Which of 13 crystals of space group R-3m has a minimum direct gap of 2.337 eV, within 0.100 eV? We calculate the minimum direct gap one candidate at a time with revPBE in SIESTA.

Each candidate comes with a known mean atomic mass, listed below.

```
candidate  mean atomic mass (u)
Zr3SiO8                   35.81
Zr3HfO8                   48.35
CsAgF2                    69.69
CdPbS2                    95.93
AgBiS2                    95.24
NaBiS2                    74.02
CsKF2                     52.50
ZrGeN2                    47.97
ScGaN2                    35.67
CsAuF2                    91.97
TlBiS2                   119.37
Sc3InN4                   38.21
GaAlN2                    31.18
```

Among crystals of space group R-3m, a higher mean atomic mass mostly goes with a smaller minimum direct gap, according to earlier results. The search uses this to pick candidates.

We start with CsKF2, which gives 5.755 eV. The last value lies above the target, so the next candidate needs a higher mean atomic mass. We choose TlBiS2 (119.37 u), which gives 0.675 eV. The linear estimate through the last two points is a mean atomic mass of 97.49 u. The nearest candidate still open is CdPbS2, with 95.93 u. The result is 1.222 eV. We are below the target and move to a lower mean atomic mass: NaBiS2, at 74.02 u, yields 1.684 eV. The result is too low, so we move to a crystal with a lower mean atomic mass: CsAgF2, with 69.69 u. It gives 2.291 eV. This crystal is the one the search looks for, so it ends here.